Selecting one of the crystals that contain manganese by its elastic constant C44

Out of 11 crystals that contain manganese we seek one whose elastic constant C44 is 23.59 GPa to within 3.00 GPa, computing the elastic constant C44 for one candidate at a time with PET-OMat-S in UPET. Before the search starts, the volume per atom of the candidates is already available from earlier calculations. The values are collected here.

| candidate | volume per atom (Å³) |
|---|---|
| Mn6AlNiC2 (P4/mmm) | 11.0 |
| Mn2MoSi (Heusler) | 12.1 |
| KMnO2 (I-42d) | 15.9 |
| MnPt (P4/mmm) | 15.0 |
| MnFeC2O6 (R-3) | 10.5 |
| ZrMn2Ru4Mo (R-3m) | 15.0 |
| Mn5HgTe4Se2 (P3m1) | 30.9 |
| MnCuSe2 (P3m1) | 22.4 |
| Mn2TeSe (P3m1) | 29.0 |
| Mn2P (I4/mcm) | 11.0 |
| MnCdAsCl (R3m) | 27.7 |

Earlier results for crystals that contain manganese show that those with a larger volume per atom mostly have a lower elastic constant C44. This guides the choice of the next candidate.

MnCdAsCl is calculated first, and its elastic constant C44 is 8.77 GPa. Because the last result falls short of the target, MnCuSe2 is taken next for its smaller volume per atom of 22.4 Å³. Its result is 2.66 GPa. This runs against the rule of thumb: the result for MnCuSe2 lies further from the target. The volume per atom is therefore not the only thing that matters, and the search proceeds. Since the value is too low, the next crystal should have a smaller volume per atom. The choice is KMnO2, at 15.9 Å³, and it yields 23.72 GPa. The deviation is within the tolerance. The crystal sought has therefore been found after three runs.